Calculations with PBEsol in Quantum ESPRESSO are used to track down the pressure at which the isotopically pure lattice thermal conductivity at 300 K of KLaO2 (R-3m) comes to 7.26 W/(m K), allowing a margin of 0.20 W/(m K). Runs are available at 0, 2.5, 5 and 7.5 GPa and at no other settings.

To begin with, a run at 0 GPa gives 4.86 W/(m K).

Since the opening run was already at an extreme setting and fell short, the search could only move in one direction from there. It turned next to 2.5 GPa, which yields 6.01 W/(m K).

A straight line through the last two runs reaches the target at about 5.2 GPa. The nearest available setting is 5 GPa, which gives 7.31 W/(m K).

That falls inside the tolerance, which brings the search to a close.